The aim is to find the pressure at which the lattice parameter a of NaMo6Se8 (R-3) reaches 9.3418 Å, within 0.0200 Å. Calculations with PBEsol in VASP 6.6.1 are used to answer this. The choice is limited to 0, 2, 4 and 8 GPa, because runs were possible only at these settings.

The first run, at 0 GPa, gives 9.4743 Å. Up to this point the value was too high. It is known that pressure usually shortens the lattice parameters, so the search moved to 4 GPa and obtained 9.2306 Å. A linear estimate based on the last two runs points to about 2.2 GPa. We therefore run at 2 GPa, the closest available setting, and obtain 9.3383 Å. The result lies close enough to 9.3418 Å to count as a match, and the search stopped here.